# Adjusting the pressure to set the Debye temperature of CaO (rock salt)

For CaO (rock salt), the question is which pressure brings the Debye temperature to 679.17 K, within 3.00 K. Runs with PET-OMAD-S in UPET 0.3.1 settle it. We are restricted to the settings 0, 4, 8, 12 and 16 GPa, since these are the only ones for which calculations can be run.

We begin at 16 GPa and obtain 705.86 K. The first run used a setting at one end of the available range, and its value came out too high. Only the settings on one side of it therefore remain, and the next is 8 GPa, which gives 686.14 K. By a linear estimate from the two latest runs the target lies at about 5.2 GPa, so the next run is made at 4 GPa, the nearest setting available. It gives 673.43 K. Here the search finds no suitable setting. The target of 679.17 K falls between the results for 4 GPa and 8 GPa, yet both miss it by more than the tolerance. The best available choice is 4 GPa, with 673.43 K. Linear interpolation between the two results suggests the target would be met at about 5.8 GPa.